Which of the films that contain arsenic has the required minimum direct gap

The aim is to find, among 11 films that contain arsenic, one with a minimum direct gap of 1.34 eV to within 0.03 eV. Each candidate was calculated in turn with PBE in GPAW 26.7.0. From earlier calculations, the candidates have the following mean nearest-neighbour distances:

| candidate | crystal structure | film | mean nearest-neighbour distance (Å) |
|---|---|---|---|
| Al2In3As4P(010) | Cm | 6.3 Å | 2.4948 |
| GaIn2Sb2As(11-20) | P3m1 | 6.7 Å | 2.6720 |
| Na3AsSe4(100) | P-42_1c | 11.1 Å | 2.5979 |
| AlAs(110) | zinc blende | 10.1 Å | 2.4646 |
| Ga2SbAs(11-20) | P3m1 | 8.5 Å | 2.5224 |
| AlIn2SbAs2(100) | Imm2 | 6.5 Å | 2.6174 |
| AlGa2Sb2As(11-20) | P3m1 | 6.5 Å | 2.5815 |
| AlGa2As3(100) | I-4m2 | 8.1 Å | 2.4725 |
| Al3AsP2(11-20) | P3m1 | 3.9 Å | 2.3295 |
| Li3As(110) | Fm-3m | 19.5 Å | 2.6035 |
| AlGa2SbAs2(010) | Cm | 8.4 Å | 2.5090 |

For films that contain arsenic, earlier results show that a larger mean nearest-neighbour distance mostly goes with a smaller minimum direct gap. The choice of candidate follows this.

We began with Al3AsP2(11-20), which gives 2.28 eV.

The value is too high, so the next candidate, Ga2SbAs(11-20), has a larger mean nearest-neighbour distance (2.5224 Å). It yields 1.11 eV.

A linear estimate from the last two points suggests a mean nearest-neighbour distance near 2.4845 Å. The closest remaining candidate is Al2In3As4P(010), at 2.4948 Å, giving 0.85 eV.

With Al2In3As4P(010) the result drifted away from the target, against expectation from the mean nearest-neighbour distance. So the mean nearest-neighbour distance is not all that counts, and we went on. Since the value falls short, we chose AlAs(110), with a smaller mean nearest-neighbour distance of 2.4646 Å, and obtained 1.31 eV.

This is the crystal sought, so the search ends here.